The task is to find which of 12 crystals that contain silver has a longitudinal speed of sound of 2.5 km/s, within 0.1 km/s. For this, the longitudinal speed of sound of one candidate after another is calculated with PBEsol, using GPAW.

The mean nearest-neighbour distance of each candidate is known from earlier calculations and is listed in the following table.

| candidate | mean nearest-neighbour distance (Å) |
|---|---|
| KAgCl2 (P-3m1) | 2.83 |
| Cs3AgCl4 (Pm-3m) | 3.31 |
| NaAl2AgSe4 (I-4) | 2.48 |
| AlCu2Ag (P-3m1) | 2.59 |
| YAgSO (Pmm2) | 2.29 |
| InAgSe2 (P-4m2) | 2.60 |
| GaAgSe2 (P-4m2) | 2.49 |
| ZnAg (R-3m) | 2.74 |
| AgInTe2 (I-42d) | 2.76 |
| AgRh3 (P4/mmm) | 2.66 |
| Cs3AgGe4 (Pmmn) | 2.94 |
| LiIn2AgTe4 (I-4) | 2.75 |

Among crystals that contain silver, a larger mean nearest-neighbour distance has mostly been found together with a lower longitudinal speed of sound in earlier results. The search is guided by this rule.

1. To begin with, the longitudinal speed of sound of InAgSe2 is calculated. It is 3.6 km/s.
2. The result lies above the target. For this reason Cs3AgGe4 is taken next, as its mean nearest-neighbour distance is larger (2.94 Å). A value of 2.5 km/s is obtained.

The target, 2.5 km/s, is met within the tolerance, so the search ends with this crystal after two runs.